We search 10 crystals that contain phosphorus for a Debye temperature of 280.59 K, allowing 10.00 K. One candidate at a time is calculated with MACE-MPA-0 in MACE.

The mean atomic mass of each candidate is already known and is listed below.

```
candidate,mean atomic mass (u)
Sc3PO7 (R3m),25
CaHfPd4P4 (C2/m),77
Zr2Ta2PC2N (P4/mmm),77
AlIn2As2P (Imm2),73
TiNb2MnP2 (Pmn2_1),58
BaNi2AsP (I4mm),72
ScNiP (half-Heusler),45
In3AsP2 (I-4m2),80
Cs2AuPI6 (P4/mmm),126
Mg4PbBi2P2 (P4/mmm),87
```

Earlier results for crystals that contain phosphorus show that those with a higher mean atomic mass mostly have a lower Debye temperature. This guides the choice of the next candidate. For the first candidate, ScNiP, the result is 497.38 K. Above the target: the next choice is Mg4PbBi2P2, with a higher mean atomic mass of 87 u, giving 177.04 K. A straight line through the last two points reaches the target at a mean atomic mass near 73 u. Closest among the rest is AlIn2As2P, with 73 u, giving 276.79 K. Its value matches the target of 280.59 K within the tolerance, so this is the crystal we were looking for.